Which of 12 crystals that contain cadmium has a volume per atom of 22.229 Å³, within 0.700 Å³? The volume per atom is calculated with SevenNet-l3i5 in SevenNet, one candidate at a time.

The following table gives the mean atomic mass of each candidate, known before the search.

| candidate | structure | mean atomic mass (u) |
|---|---|---|
| Cs2CdF4 | I4/mmm | 65 |
| MgZn2CdS4 | Amm2 | 49 |
| Zn2CdO3 | P3m1 | 49 |
| CdPtPb | P-42m | 172 |
| GaInCdO4 | R3m | 52 |
| CdNi3O4 | C2/m | 44 |
| ZnCd3O4 | P-43m | 58 |
| HgCdSe2 | R3m | 118 |
| Cd4TeSeS2 | P3m1 | 90 |
| Cd4TeSe3 | P3m1 | 102 |
| Cd3Bi2 | Pn-3m | 151 |
| ZrCdSeC | P3m1 | 74 |

Previous results on crystals that contain cadmium indicate that the volume per atom is mostly larger when the mean atomic mass is higher. This trend directs the search.

For Zn2CdO3, the first candidate, the volume per atom is 13.839 Å³. This is too low, so the next candidate has a higher mean atomic mass: Cd4TeSeS2, with 90 u. It gives 29.500 Å³. A straight line through the last two results puts the target at a mean atomic mass of about 71 u. Of the remaining candidates, ZrCdSeC comes nearest (74 u) and gives 23.813 Å³. The last two results define a straight line that reaches the target at a mean atomic mass of about 70 u. The next candidate, Cs2CdF4 (65 u), gives 22.264 Å³. This crystal is the one sought, and the search stops after four runs.